Calculations with PET-MAD-S 1.6+D3(BJ) in UPET are used to determine the biaxial strain in the (001) plane at which the mean nearest-neighbour distance of CaF2 (rutile) comes to 2.2616 Å, within a tolerance of 0.0020 Å. Runs can be made at 0, +1.2, +2.4 and +3.6 %, but not at values in between or beyond these.

Starting at 0 %, we obtain 2.2436 Å. The result up to this point is too low. It is known that stretching a crystal usually moves its atoms apart, so the setting has to be shifted accordingly, and with +2.4 % the calculation gives 2.2720 Å. From the last two points, a straight line hits the target at about +1.5 %. Running at +1.2 %, as close as the settings allow, yields 2.2627 Å. This lies within the tolerance of the target, so the search ends here.